# Selecting from crystals of four elements by maximum zone-centre phonon frequency without LO shift

This record asks which of 16 crystals of four elements has a maximum zone-centre phonon frequency without LO shift of 520.28 cm⁻¹, to within 20.00 cm⁻¹. The maximum zone-centre phonon frequency without LO shift is calculated for one candidate at a time with MACE-MPA-0 in MACE. Values of mean nearest-neighbour distance from earlier calculations are listed for every candidate below.

```
candidate           mean nearest-neighbour distance (Å)
AlIn5As5N (Pm)                                   2.4802
Sc4AlGaAs6 (P3m1)                                2.5831
CaCuTeO (Cmcm)                                   2.2755
TlSn2SbO6 (Amm2)                                 2.1310
K2NbBiO6 (R3)                                    2.1731
HfTa3W2N6 (Pmm2)                                 2.1866
Sr2ZrRuO6 (I4/m)                                 2.1466
La2YAlO6 (P-6m2)                                 2.1269
Hf2NbCr2N5 (R3m)                                 2.1570
In2Cd3SiO8 (Cm)                                  2.0175
AlAuSeO (P4/nmm)                                 2.2610
Ca2CuSbO4 (P4/mmm)                               2.1942
NaSr2ClO6 (Fm-3m)                                1.9555
TiNbCN (P4mm)                                    2.1312
Zr2MnCoSe2 (R3m)                                 2.5337
LaLuTa2O8 (P2)                                   1.9980
```

Earlier work on crystals of four elements suggests that their mean nearest-neighbour distances and maximum zone-centre phonon frequencies without LO shift mostly move in opposite directions, a larger mean nearest-neighbour distance going with a lower maximum zone-centre phonon frequency without LO shift. That guided the selection here.

The search begins with CaCuTeO, whose maximum zone-centre phonon frequency without LO shift comes out at 464.07 cm⁻¹. As the result falls short of the target, the next candidate has a smaller mean nearest-neighbour distance. Ca2CuSbO4 (2.1942 Å) yields 410.89 cm⁻¹. The rule of thumb fails for Ca2CuSbO4: its result is further from the target than before. Mean nearest-neighbour distance therefore cannot be the only factor, and the search continues. To bring the value up, a candidate with a smaller mean nearest-neighbour distance is needed. La2YAlO6, whose mean nearest-neighbour distance is 2.1269 Å, gives 835.73 cm⁻¹. Taking the last two results as points on a straight line places the target at a mean nearest-neighbour distance near 2.1769 Å. With 2.1731 Å, K2NbBiO6 is the nearest remaining candidate. It gives 646.30 cm⁻¹. On a linear estimate the target corresponds to a mean nearest-neighbour distance of about 2.2038 Å. Among those left, HfTa3W2N6 lies closest with 2.1866 Å. Its result is 527.35 cm⁻¹. This crystal meets the target within the tolerance, and the search finished after five runs.